## Choice of pressure for a set minimum direct gap of LiTa2AgO6 (Cmmm)

This entry seeks the pressure at which LiTa2AgO6 (Cmmm) has a minimum direct gap of 1.663 eV. A deviation of 0.010 eV is accepted. The runs use RPBE in SIESTA. The structures used here come from an earlier relaxation with PBE. Runs are available only at the following settings: 0, 3, 6 and 12 GPa.

The search starts at 6 GPa. The value there is 1.514 eV. This is too low. One run does not show which way to go. A second run at 12 GPa gives 1.398 eV. By a linear estimate, the target lies near -1.7 GPa. The next run uses 0 GPa, which is nearest. It gives 1.665 eV. This value counts as a match for the target of 1.663 eV. The search ends here.